Target mean nearest-neighbour distance of NbO2 (I4_1/amd): determination of the biaxial strain in the (001) plane

At which biaxial strain in the (001) plane does the mean nearest-neighbour distance of NbO2 (I4_1/amd) reach 2.07 Å, within 0.01 Å? Calculations with r2SCAN in VASP answer this. The accessible settings are limited to -3, -1.5, 0, +1.5 and +3 %.

A first run at 0 % yields 2.01 Å. Because stretching a crystal usually moves its atoms apart, a value that is too low calls for a move to +3 %. That setting gives 2.07 Å. The result is within the tolerance, so the search stops here, after two runs.